Target: a maximum zone-centre phonon frequency without LO shift of 205.5 cm⁻¹ for KLiTe2 (P6_3/mmc), within 0.5 cm⁻¹. I vary the pressure and calculate with PBE, using VASP. Runs are possible at 0, 0.5, 1, 1.5 and 2 GPa only.

First run, at 0 GPa: 196.0 cm⁻¹. I started at one end of the available settings and the value was too low. Every remaining setting lies on one side. With 1 GPa the value is 199.5 cm⁻¹.

Right way, too small a step. I try 1.5 GPa, which gives 202.4 cm⁻¹. A straight line through the last two runs reaches the target at about 2.03 GPa. The nearest setting available is 2 GPa, which gives 205.3 cm⁻¹. That meets the target of 205.5 cm⁻¹, and I end the search.